The aim is to find the thickness of a film with (11-20) faces at which TaVN2 (P-6m2) has a density of states near the Fermi level of 0.52 states/eV per atom, within 0.01 states/eV per atom. Each run is a PBEsol calculation in Quantum ESPRESSO 7.5. Only the settings 4.3, 5.7, 7.1 and 8.5 Å are available for runs.

At 8.5 Å, the result is 0.39 states/eV per atom. The value from the first run, taken at a range limit, is under the target. The search continues on the one open side with 5.7 Å, which gives 0.53 states/eV per atom. That meets the target of 0.52 states/eV per atom. Search complete.